**Density of Na2LiSbO4 (P-6m2) as a function of biaxial strain in the (0001) plane**

For Na2LiSbO4 (P-6m2), we look for the biaxial strain in the (0001) plane that brings the density to 3.71 g/cm³, to within 0.01 g/cm³, using MACE-MPA-0 calculations in MACE 0.3.16. Runs can be done only at -1, -0.5, 0, +0.5 and +1 %, and at no other settings.

Run one is at 0 % and comes out at 3.69 g/cm³. The value so far is too low. Since stretching a crystal usually lowers its density, the next run uses −0.5 %, which gives 3.72 g/cm³. Close enough to 3.71 g/cm³, so no further runs are needed.